## Tuning the volume per atom of GaIn3Pt2 (P-4m2) by strain along [100] under uniaxial stress

I want to know at what strain along [100] under uniaxial stress the volume per atom of GaIn3Pt2 (P-4m2) comes to 21.652 Å³, within 0.010 Å³, and I determine this from PBE calculations run in VASP 6.6.1. My runs are limited to -2, -1, 0, +1 and +2 %.

My first setting was 0 %, which gives 21.608 Å³. It is known that stretching a crystal usually gives it more volume. The value I have is too low, so I stepped to +2 % on the appropriate side and obtained 21.690 Å³. A linear estimate from the last two points puts the target near +1.1 %. I ran the closest setting, +1 %, and got 21.653 Å³. That is within tolerance, so I stopped there.